We look for the strain along [100] under uniaxial stress that brings the uniaxial stress of Ba3HfTi2O9 (Cmmm) to -2.78 GPa, with a tolerance of 0.50 GPa. The calculations use MACE-MPA-0 as implemented in MACE. The choice is restricted to the settings -2, -1, +1 and +2 %, since runs are possible at these values only.

The first run, at +2 %, gives 4.85 GPa. So far the value is too high. Since more stretching needs more tensile stress, the next run moves to the side that this points to, with +1 %, and gives 2.48 GPa. From a linear estimate based on the last two runs, the target lies at about -1.2 %. Running at -1 %, the nearest available setting, yields -2.64 GPa. This is close enough to the target of -2.78 GPa, within the tolerance, and the search ends after three runs.

For reference, every run described above is collected in the following table, in the order it was carried out.

| strain (%) | uniaxial stress (GPa) |
|---|---|
| 2 | 4.85 |
| 1 | 2.48 |
| -1 | -2.64 |